Strain along [0001] under uniaxial stress and the mean nearest-neighbour distance of MoC (WC type)

We search for the strain along [0001] under uniaxial stress that brings the mean nearest-neighbour distance of MoC (WC type) to 2.167 Å within 0.001 Å, using LDA in CP2K. We can run calculations only at -1, -0.5, 0, +0.5 and +1 %.

We start at 0 % and obtain 2.173 Å.

The current result is too high, and stretching a crystal usually moves its atoms apart. The search therefore tries -1 % next and obtains 2.166 Å.

This is close enough to 2.167 Å to meet the tolerance, so no further runs follow.